# A target Debye temperature among crystals of three elements

The aim is to find, among 11 crystals of three elements, one with a Debye temperature of 263.2 K, within 20.0 K. Candidates are calculated one after another with MACE-MPA-0 in MACE.

The known mean atomic masses of the candidates are listed below.

| candidate | mean atomic mass (u) |
|---|---|
| LuScO3 (R3) | 54 |
| TiPtSi2 (Pmn2_1) | 75 |
| MnIrGe2 (P6/mmm) | 98 |
| TaNbC2 (Pm) | 74 |
| Ta3Nb2C5 (C2/m) | 79 |
| AlNiCu2 (R-3m) | 53 |
| GdAgS2 (R3m) | 82 |
| Ag4Hg4Pd (I4/mmm) | 149 |
| MnNi6Pd (P4/mmm) | 64 |
| NbPO5 (P4/nmm) | 29 |
| VMo2N3 (P-6m2) | 47 |

The search relies on a trend seen in earlier results for crystals of three elements. Those with a higher mean atomic mass mostly have a lower Debye temperature. TaNbC2 is calculated first. The result is 411.3 K. The result is above the target. A crystal with a higher mean atomic mass is next, MnIrGe2 at 98 u, and it gives 342.0 K. Too high. The search moves to a higher mean atomic mass and takes Ag4Hg4Pd (149 u). Its result is 123.4 K. No match was found. Judging by the results so far and the rule behind the search, the mean atomic mass of the wanted crystal should lie between 98 u and 149 u. No candidate left to try has a mean atomic mass in that interval. The closest was MnIrGe2, at 342.0 K.